Which thickness of a film with (100) faces gives HfTa4C5 (C2/m) the wanted mean nearest-neighbour distance

Calculations with PET-OMAD-S in UPET determine at which thickness of a film with (100) faces the mean nearest-neighbour distance of HfTa4C5 (C2/m) reaches 2.14 Å, to within 0.01 Å. No setting other than 4.6, 9.1, 13.7 and 18.2 Å can be run.

A first calculation at 9.1 Å returns 2.11 Å. The value lies below the target. With one point the direction is unknown, so a second run follows at 4.6 Å, giving 2.06 Å. The change went the wrong way, so the next run is at 13.7 Å, on the opposite side, yielding 2.14 Å. The result lies close enough to 2.14 Å, within the tolerance, and the search is complete.